At which pressure does the lattice parameter c of W3Si4Ge2 (Cm) reach 9.6693 Å, within 0.0070 Å? This is determined by calculations with PET-OMAD-S in UPET 0.3.1. Only the settings 0, 2, 4 and 8 GPa are available for calculation.

Starting at 2 GPa, a value of 9.6889 Å is found. The value so far is too high. Since pressure usually shortens the lattice parameters, the next setting was taken on the side this indicates: 8 GPa, which gave 9.5958 Å. The linear estimate is about 3.3 GPa. Nearest setting: 4 GPa. Result: 9.6562 Å. The search ends without a match. 2 GPa and 4 GPa are adjacent settings whose results bracket the target of 9.6693 Å, yet both fall outside the tolerance. 4 GPa comes closest, at 9.6562 Å. Linear interpolation between them gives about 3.2 GPa for the target.